## Reaching a set lattice parameter b in MgGeP2 (I-42d) by adjusting the share of Mg replaced by Be

At which share of Mg replaced by Be does the lattice parameter b of MgGeP2 (I-42d) come to 8.1394 Å, within 0.0400 Å? Calculations with PBEsol in VASP answer this. Results are available for 0, 25, 50, 75 and 100 %, and nowhere in between.

The search opens with a run at 100 %, which gives 7.3067 Å. With the first run at an extreme setting and a result below the target, there is no room to go further out. The search continues with 75 % and obtains 7.4775 Å. Still short of the target, though in the right direction. Going on to 25 % gives 7.8970 Å. The last step went the right way but not far enough, so the next run goes further, to 0 %. It gives 8.1610 Å. Since this lies within the tolerance of the target, no further runs are needed.